Picking a crystal by formation energy among crystals that contain lead

Using VASP 6.6.1 with PBE, candidates from 13 crystals that contain lead are calculated one by one until the formation energy matches -0.76 eV/atom within 0.09 eV/atom.

Earlier calculations give the volume per atom of each candidate, listed in the table below.

```
candidate           volume per atom (Å³)
PbCO4 (P4/nbm)                    11.607
BaTi3Pb2O9 (P3m1)                 13.108
AgPb2 (P6/mmm)                    28.083
NaPb2S6I (Fm-3m)                  25.351
Na2MgPb (P6_3/mmc)                29.387
Pb7Se5S2 (Immm)                   29.181
MnPbO4 (Cmmm)                     12.058
Mg2PbO4 (spinel)                  12.335
Cu2GePbSe4 (I-4)                  26.183
Pb5Te4S (I4/mmm)                  33.867
Ge2Pb5C3 (R3m)                    23.959
NbPbAsO6 (P312)                   14.159
SnPbSe2 (R-3m)                    28.934
```

For crystals that contain lead, the volume per atom and the formation energy mostly rise together in earlier results, with a larger volume per atom going with a higher formation energy. The choice below follows this.

The search begins with Ge2Pb5C3, whose formation energy is 1.06 eV/atom. With the value above the target, PbCO4 is chosen for its smaller volume per atom of 11.607 Å³. It yields -0.77 eV/atom. Here the search ends, since this is the crystal we wanted.